## Finding a target heat capacity at 300 K within crystals of space group R3m

The question is which of 8 crystals of space group R3m reaches a heat capacity at 300 K of 23.97 J/(K·mol of atoms), within 0.09 J/(K·mol of atoms). I compute the candidates one by one with PBEsol in VASP 6.6.1. From earlier calculations, I already have the mean nearest-neighbour distance for every candidate:

<table>
<tr><th>candidate</th><th>mean nearest-neighbour distance (Å)</th></tr>
<tr><td>TiNbC</td><td>2.1196</td></tr>
<tr><td>ZrNbC</td><td>2.2045</td></tr>
<tr><td>MgCdTe2</td><td>2.7943</td></tr>
<tr><td>MgS</td><td>2.4449</td></tr>
<tr><td>HfNbC</td><td>2.1949</td></tr>
<tr><td>AlBAs2</td><td>2.1799</td></tr>
<tr><td>GaAl3As4</td><td>2.4575</td></tr>
<tr><td>GaAlAs2</td><td>2.4552</td></tr>
</table>

For crystals of space group R3m, a larger mean nearest-neighbour distance has mostly gone with a higher heat capacity at 300 K in earlier results, and this guided my choice.

1. GaAl3As4 comes first, and its heat capacity at 300 K is 22.43 J/(K·mol of atoms).
2. To bring the value up, I pick MgCdTe2, with a larger mean nearest-neighbour distance (2.7943 Å), and get 23.97 J/(K·mol of atoms).

The target is met by MgCdTe2, at 23.97 J/(K·mol of atoms), after two runs.